For Mg3Sb2 (P-3m1), I searched for the share of Sb replaced by As that gives a density of 3.64 g/cm³ within 0.03 g/cm³, using calculations with r2SCAN in VASP 6.6.1. I could only run the calculations at 0, 25, 50, 75 and 100 %.

For a starting point I chose 50 %. This gave 3.77 g/cm³. The first result was too high. To see which direction would bring it down, I also calculated at 100 % and got 3.51 g/cm³. From a linear estimate based on the last two runs, the target should be at about 75 %. I ran the closest available setting, 75 %, and got 3.64 g/cm³. Because this result is within the tolerance of the target, I did not need any further runs.